Which of 10 crystals that contain aluminium has a formation energy of −0.808 eV/atom, within a tolerance of 0.040 eV/atom? To answer this, the formation energy is computed for each candidate in turn with r2SCAN in GPAW.

The mean atomic mass of each candidate is already known and is listed in the following table.

<table>
<tr><th>candidate</th><th>mean atomic mass (u)</th></tr>
<tr><td>YAlIn2N4 (P1)</td><td>50.19</td></tr>
<tr><td>AlGa2Sb2As (P3m1)</td><td>80.81</td></tr>
<tr><td>GaAlSb2 (C222)</td><td>85.06</td></tr>
<tr><td>Al5Cd3 (P2/m)</td><td>59.02</td></tr>
<tr><td>Al3Ni2Ag (P2/m)</td><td>51.03</td></tr>
<tr><td>Mg3Al2S6 (R3)</td><td>29.02</td></tr>
<tr><td>InAlN2 (Cm)</td><td>42.45</td></tr>
<tr><td>NbAlRhRu (P4mm)</td><td>80.97</td></tr>
<tr><td>Al2Cu5Pt (R-3m)</td><td>70.85</td></tr>
<tr><td>InAlSb2 (R3m)</td><td>96.33</td></tr>
</table>

For crystals that contain aluminium, the mean atomic mass and the formation energy have been found to rise together in most cases, which informs the selection of the next candidate. The initial candidate, Al3Ni2Ag, gives a value of −0.342 eV/atom. This result is too high, so a crystal with a lower mean atomic mass is taken next: Mg3Al2S6, whose mean atomic mass is 29.02 u. It gives −1.477 eV/atom. A linear estimate from the last two results puts the target near a mean atomic mass of 41.99 u. Of the candidates still available, InAlN2, at 42.45 u, is closest, and its calculation yields −0.771 eV/atom. Accordingly, this is the crystal sought, and no further candidates need to be examined.